The question for W (bcc) is at which biaxial strain in the (111) plane its electron mean free path at 300 K reaches 16.06 nm, within 0.09 nm. We are answering it with PBEsol calculations in the unnamed code. Runs are only possible at -2, -1, 0, +1 and +2 %.

First up is the run at 0 %, which gives 17.08 nm.

Since the value is too high and one run can't show the direction, we checked +1 % as well, which gives 16.59 nm.

From the last two points, a straight line hits the target at roughly +2.1 %. The closest setting on offer is +2 %, with a result of 16.05 nm.

That result falls inside the tolerance, which completes the search.